The aim was to find which of 13 crystals of four elements has a minimum direct gap of 1.686 eV to within 0.050 eV. Candidates were calculated one after another with VASP 6.6.1 at the SCAN+rVV10 level.

Values of the formation energy are available from earlier calculations for all candidates and are collected in the following table.

| candidate | formation energy (eV/atom) |
|---|---|
| Al4InSb4P (I-4) | -0.2607 |
| AlGaTlP3 (P3m1) | -0.2852 |
| GaWBiO6 (P312) | -1.9629 |
| Ba2LaSbO6 (Fm-3m) | -2.9867 |
| Zn2SiSnP4 (I-4) | -0.2868 |
| Al2GaInP4 (P3m1) | -0.5291 |
| MgCd2SeS2 (Imm2) | -1.0227 |
| BaCaSn2O6 (P4/mmm) | -2.4834 |
| Mg2TiGeO6 (C2/m) | -2.7966 |
| LaTaSn2O6 (Fm-3m) | -2.2544 |
| GaBiSO6 (P312) | -1.3877 |
| Al3CuP2S2 (P-4m2) | -0.8622 |
| TaPb2BiO6 (Pmm2) | -1.8186 |

Earlier results for crystals of four elements show that those with a higher formation energy mostly have a smaller minimum direct gap. This trend was used to guide the choice of candidates.

The search was started with Ba2LaSbO6, giving 4.930 eV. Since the value exceeded the target, Al4InSb4P, with a higher formation energy of -0.2607 eV/atom, was calculated next, yielding 1.670 eV. With this value, the crystal sought was found, and no further candidates were examined.